Determination of the strain along [1-100] under uniaxial stress at which Pt2SnTe6 (P-3m1) attains a target volume per atom

It was to be determined at which strain along [1-100] under uniaxial stress the volume per atom of Pt2SnTe6 (P-3m1) comes to 25.804 Å³ within 0.010 Å³. Calculations were performed with VASP 6.6.1 at the PBE+D3(BJ) level. The accessible settings are restricted to -3, -2, -1 and 0 %, and no runs are possible at any other value.

The first run, at 0 %, gave 26.021 Å³. A value that is too high has been obtained up to this point. Since stretching a crystal usually gives it more volume, the setting -1 % is selected next, and the result is 25.945 Å³. According to a straight line through the last two runs, the target lies at about -2.9 %. The closest setting available, -3 %, gave 25.810 Å³. The target of 25.804 Å³ is thus met within the tolerance, and the search is ended after three runs.